Among 13 crystals of four elements, one with a formation energy of -2.9211 eV/atom to within 0.1000 eV/atom is sought. Candidates are calculated one after another, using PBE in CP2K.

The candidates and their mean nearest-neighbour distance, known from earlier calculations, are as follows.

```
candidate          mean nearest-neighbour distance (Å)
LuScSi2O7 (C2)                                    1.74
ZrTiSi2O8 (P1)                                    1.68
Cs2TiWCl6 (P-3m1)                                 2.73
CrW2CN2 (Amm2)                                    2.14
Zn3Cd5SeS7 (P3m1)                                 2.48
YSc3GaN5 (Cm)                                     2.20
InBSbAs (Pmm2)                                    2.32
GaIn4As2N3 (R3m)                                  2.26
Zn2Cd2SeS3 (P3m1)                                 2.45
Ti3Si3S2O2 (C2)                                   2.04
YAl2GaO6 (R32)                                    1.92
Cd2Hg2Te3Se (Cm)                                  2.79
TiNb3WC5 (R3m)                                    2.20
```

The selection relies on a trend seen in earlier results for crystals of four elements: a larger mean nearest-neighbour distance mostly accompanies a higher formation energy. Starting with Cs2TiWCl6, the calculated formation energy is -1.3588 eV/atom. With the value too high, the next choice is GaIn4As2N3, whose mean nearest-neighbour distance of 2.26 Å is smaller. The calculation gives 0.1687 eV/atom. The result for GaIn4As2N3 moved away from the target, contrary to the rule of thumb, so the mean nearest-neighbour distance alone does not determine the outcome. The search continues. With the value too high, the next choice is ZrTiSi2O8, whose mean nearest-neighbour distance of 1.68 Å is smaller. The calculation gives -2.9785 eV/atom. The result agrees with the target of -2.9211 eV/atom within the tolerance, and this crystal is therefore the one that was sought.